The goal is to find the strain along [11-20] under uniaxial stress at which the volume per atom of SiC (R-3m) comes to 11.259 Å³, give or take 0.008 Å³. The tool for this is SevenNet-l3i5, run in SevenNet. Runs were possible at a fixed set of values, namely -1.6, -0.8, 0, +0.8 and +1.6 %.

The first run, at 0 %, gives 11.327 Å³. The result is too high. Basic physics says that stretching a crystal usually gives it more volume. This makes -0.8 % the sensible next setting. It returns 11.286 Å³. The last two runs define a straight line. It hits the target at roughly -1.33 %. At -1.6 %, the nearest setting, the value is 11.244 Å³. Here the search comes up empty. The target of 11.259 Å³ falls between the results of the neighbouring settings -1.6 % and -0.8 %. Neither one is close enough. -1.6 % comes nearest, with 11.244 Å³. Interpolating in a straight line suggests the target would be reached at about -1.31 %.